At which pressure does the density of Co2NiPdPt2 (C2/m) come to 14.287 g/cm³, within 0.020 g/cm³? I answered this with calculations using PBE in SIESTA 5.4.2. Only 0, 1.5, 3 and 6 GPa can be used as settings.

A first run at 0 GPa results in 13.890 g/cm³. At this point the result was too low. It is known that pressure raises the density, so the next run used 3 GPa and gave 14.098 g/cm³. A linear estimate from the last two points gives about 5.7 GPa, so I chose the nearest available setting, 6 GPa. This yields 14.287 g/cm³. The value is within the tolerance, so the search was complete after three runs.

Below, each run mentioned in the text appears in the order in which I performed it.

\begin{tabular}{lr}
\hline
pressure (GPa) & density (g/cm³) \\
\hline
0 & 13.890 \\
3 & 14.098 \\
6 & 14.287 \\
\hline
\end{tabular}